# Searching crystals of space group Pmmm that contain fluorine for a target formation energy

The aim is to find, among 9 crystals of space group Pmmm that contain fluorine, a crystal whose formation energy is -1.50 eV/atom within 0.09 eV/atom. We use SevenNet-0 in SevenNet 0.13.0 and calculate one candidate at a time.

Earlier calculations give the mean nearest-neighbour distance for every candidate, as listed here.

```
candidate	mean nearest-neighbour distance (Å)
Sr3HfF10	2.320
HfGe3F10	2.251
HfPb3F10	2.341
Ba3HfF10	2.392
Ti2Pb2P3F3	2.340
HfSn3F10	2.321
Ti2INF2	2.160
NaZnHF2	2.049
Ti2BrNF2	2.121
```

Earlier work on crystals of space group Pmmm that contain fluorine shows that their formation energies mostly fall as their mean nearest-neighbour distances grow, so the mean nearest-neighbour distance of a candidate is a fair guide to its formation energy.

The search begins with Sr3HfF10. Its calculated formation energy is -3.77 eV/atom.

This is too low, so we go to a crystal with a smaller mean nearest-neighbour distance: NaZnHF2, whose mean nearest-neighbour distance is 2.049 Å. It gives -1.57 eV/atom.

So this is the crystal that matches the target of -1.50 eV/atom, and the search ends.